Among 10 films that contain lanthanum, a crystal with an ionisation energy of 4.538 eV within 0.100 eV is sought. The candidates are calculated one after another with HSE06@PBE in GPAW. The geometries used here had been obtained beforehand by relaxation with r2SCAN.

Values of the band gap are available from earlier calculations for all candidates and are collected in the table below.

| candidate | crystal structure | film | band gap (eV) |
|---|---|---|---|
| LaAsTe(010) | Pnma | 8.3 Å | 1.336 |
| LaCO(010) | C2/m | 4.0 Å | 5.032 |
| LaTaO4(010) | P2/c | 17.0 Å | 5.911 |
| La2O3(0001) | P-3m1 | 12.1 Å | 5.586 |
| LaTaSiGeO8(100) | I-4m2 | 10.4 Å | 4.431 |
| NaLaO2(11-20) | R-3m | 5.4 Å | 3.111 |
| CaLaAlO4(100) | I4mm | 5.6 Å | 3.407 |
| LaSO(110) | Cmce | 8.0 Å | 3.018 |
| LaHS(100) | P4/nmm | 8.1 Å | 2.245 |
| LaYO3(10-10) | R32 | 5.2 Å | 3.697 |

For films that contain lanthanum, it is known from earlier results that the ionisation energy is mostly higher where the band gap is larger. This relation served as a guide in the search.

The first crystal examined is LaTaO4(010), and its ionisation energy is 7.886 eV. This result is too high, so a crystal with a smaller band gap is taken next: LaHS(100), with a band gap of 2.245 eV. It gives 4.563 eV. This crystal is therefore the one that was sought, and the search was concluded after two runs.